This exercise finds the strain along [110] under uniaxial stress giving NbCo4W (F-43m) a mean nearest-neighbour distance of 2.4356 Å, within 0.0020 Å. All runs are PBEsol calculations in VASP 6.6.1. Only the settings -2.25, -1.5, -0.75 and 0 % are available for runs.

At 0 %, the first calculation yields 2.4584 Å.

It is known that stretching a crystal usually moves its atoms apart. The value so far is too high, so the next run uses -1.5 %, with a result of 2.4365 Å.

The deviation from the target of 2.4356 Å is within the tolerance, so no further runs are needed.